# Lattice parameter c of LaYAl2O6 (P4/mmm) as a function of pressure

We search for the pressure that brings the lattice parameter c of LaYAl2O6 (P4/mmm) to 7.4827 Å. The tolerance is 0.0030 Å. All runs use r2SCAN in GPAW 26.7.0. The settings available for runs are 0, 1.5, 3 and 4.5 GPa, and no others.

The first run, at 4.5 GPa, gives 7.4318 Å. The current value is too low. The next setting follows from physics, because pressure usually shortens the lattice parameters. We choose 3 GPa. It yields 7.4482 Å. By a linear estimate, the target lies at about -0.2 GPa. The next run is at 0 GPa, the nearest available setting. It yields 7.4825 Å. The result lies within the tolerance. No further runs are needed.

The table below lists all runs in the order they were made.

```
pressure (GPa)   c (Å)
4.5             7.4318
3               7.4482
0               7.4825
```